Finding the pressure that gives CsPbI3 (cubic perovskite) a chosen band gap

We want to find the pressure at which CsPbI3 (cubic perovskite) has a band gap of 1.118 eV, with a tolerance of 0.020 eV. To do this, we run PBEsol calculations in the unnamed plane-wave code at several settings. Only a fixed set of settings is available for the runs, namely 0, 0.5, 1 and 2 GPa.

To start, we try 0 GPa, which gives 1.206 eV. With the starting setting at one extreme and its result too high, the remaining options all lay in one direction. Following that direction, 0.5 GPa was run next and gave 1.113 eV. This meets the target within the tolerance, and the search stops here. All together, two runs were made. An interpolation between the runs suggests that about 0.473 GPa would give exactly 1.118 eV.